Search among crystals that contain nitrogen for a target mean nearest-neighbour distance

Goal: among 14 crystals that contain nitrogen, a crystal with a mean nearest-neighbour distance of 1.919 Å (within 0.020 Å). Each candidate was run singly with PBEsol in Quantum ESPRESSO 7.5.

Candidates, with their mean atomic mass already known:

| candidate | mean atomic mass (u) |
|---|---|
| Al3InN4 (Pm) | 31.5 |
| W3PN2 (R32) | 101.8 |
| HfTiWN3 (Imm2) | 75.4 |
| SiGe3Sn2N8 (C2/m) | 42.5 |
| AlGa2AsN4 (P-4m2) | 37.2 |
| Zr2CN (Pmmn) | 52.1 |
| Ti2MoCN2 (I4/mmm) | 38.6 |
| Sc2InN3 (P2_1/m) | 41.1 |
| Sc2AlIn3N6 (Cm) | 45.4 |
| NaLi2AgH8N4 (C2) | 13.1 |
| ZnInSiN3 (Cc) | 41.7 |
| CrN (NiAs type) | 33.0 |
| AlGa5N6 (P31m) | 38.3 |
| Li2GeN2 (I4/mmm) | 22.9 |

Previous results for crystals that contain nitrogen had shown that the mean nearest-neighbour distance was mostly larger where the mean atomic mass was higher. This was used to pick candidates.

1. A first calculation on NaLi2AgH8N4 gave a mean nearest-neighbour distance of 1.312 Å.
2. The last result was below the target. Next was HfTiWN3, chosen for its higher mean atomic mass of 75.4 u, and it gave 2.132 Å.
3. A straight line through the last two results put the target at a mean atomic mass of about 59.2 u. Of those left, Zr2CN came nearest (52.1 u) and gave 2.290 Å.
4. For Zr2CN, the result moved away from the target, against the expected trend. The mean atomic mass alone did not settle it. The search was continued. Since the value was too high, the next candidate needed a lower mean atomic mass. Li2GeN2, at 22.9 u, was run and gave 1.841 Å.
5. The last two results, joined by a straight line, placed the target near a mean atomic mass of 28.0 u. The nearest candidate left, Al3InN4 at 31.5 u, was run next and gave 1.915 Å.

That matched the target of 1.919 Å within the tolerance, and the search among crystals stopped here.